# Selection among crystals of space group Pm by Debye temperature

The question is which of 11 crystals of space group Pm has a Debye temperature of 196.42 K, within 10.00 K. The Debye temperature is calculated for one candidate at a time with MACE-MPA-0 in MACE. Earlier calculations provide the mean nearest-neighbour distance for all candidates. These values are collected below.

| candidate | mean nearest-neighbour distance (Å) |
|---|---|
| Mg6ScAl2GaO12 | 1.965 |
| NiPd4Pt3Si8 | 2.416 |
| Co3NiSi2 | 2.308 |
| In4Te2SeS | 2.725 |
| Ti2Ta2CN | 2.125 |
| Zr3HfSi2C2 | 2.324 |
| AlCd2Cu | 2.640 |
| CoIr5Si2Ge | 2.366 |
| Co3NiSiGe | 2.335 |
| Ni2PdPtSi2Ge2 | 2.371 |
| MnCo2NiB4 | 1.958 |

In earlier results for crystals of space group Pm, the mean nearest-neighbour distance and the Debye temperature mostly move in opposite directions, a larger mean nearest-neighbour distance corresponding to a lower Debye temperature. This trend directs the search.

CoIr5Si2Ge is calculated first and gives 301.02 K.

The value lies above the target. Choosing a larger mean nearest-neighbour distance, the next candidate is NiPd4Pt3Si8 at 2.416 Å, giving 361.67 K.

Contrary to expectation, the calculation for NiPd4Pt3Si8 moves the result away from the target. The mean nearest-neighbour distance is therefore not decisive by itself. The search is continued. Being above the target, the result points to a crystal with a larger mean nearest-neighbour distance. For AlCd2Cu, with 2.640 Å, the calculation gives 195.57 K.

The search ends with AlCd2Cu, which gives 195.57 K and thus meets the target of 196.42 K.